The task is to find the strain along [100] under uniaxial stress at which Cd2Ge2AsP3 (C2) has a maximum zone-centre phonon frequency without LO shift of 365.40 cm⁻¹, to within 0.90 cm⁻¹. The calculations use r2SCAN in the unnamed plane-wave code. Only the following settings are available for runs: -2, -1, 0, +1 and +2 %.

Starting at -2 %, we find 382.71 cm⁻¹. The result at the extreme setting exceeds the target, which leaves settings on a single side. Of these, -1 % is the next to run, and it returns 378.65 cm⁻¹. A straight line through the last two runs reaches the target at about +2.3 %. The nearest available setting is +2 %, which gives 365.26 cm⁻¹. We have reached the target of 365.40 cm⁻¹ within the tolerance, which ends the search.